**Matching a required density within crystals that contain selenium**

Among 12 crystals that contain selenium, the aim is a density of 5.38 g/cm³ (tolerance 0.10 g/cm³). Candidates are calculated one by one using PET-OMat-S in UPET. Known values of mean atomic mass for the candidates are as follows.

```
candidate               mean atomic mass (u)
Zn3Cd3Te5Se (Cm)                       104.2
GaCuSiSe4 (Aem2)                        68.2
Zn7SeS6 (Imm2)                          52.1
ZnCd2Se2S (Imm2)                        80.0
Li2Al2SeS3 (C2)                         30.4
NaLiNbSe2 (P3m1)                        56.2
FeGe3Te2SeS (Pm)                        80.0
Ni3SeS (R3)                             57.4
Hg8Te3SeS4 (P3m1)                      137.2
NaSc2AgTe2Se2 (P4/mmm)                  79.2
Zn3Cd5Se7S (R3m)                        83.9
MgCd2Se2S (P3m1)                        73.2
```

Prior data on crystals that contain selenium link a higher mean atomic mass with a higher density in most cases. This relation directs the search.

The search begins with Zn7SeS6. Its calculated density is 4.18 g/cm³. The value is too low. Next comes NaSc2AgTe2Se2, with a higher mean atomic mass of 79.2 u, giving 5.43 g/cm³. The search concludes with this crystal, which matches the target.